At which biaxial strain in the (001) plane does the density of ZrMo2 (cubic Laves) come to 8.628 g/cm³, within 0.020 g/cm³? The question was answered with PBE calculations carried out in VASP. Runs are available at -2.4, -1.2, 0, +1.2 and +2.4 % and at no other settings, which means the setting in question can only be one of these.

At 0 %, the first value obtained is 8.544 g/cm³.

It is known that stretching a crystal usually lowers its density. With the current value too low, this pointed the search toward -1.2 %, and the run there gave 8.627 g/cm³. The result is within the tolerance of the target, which concludes the search.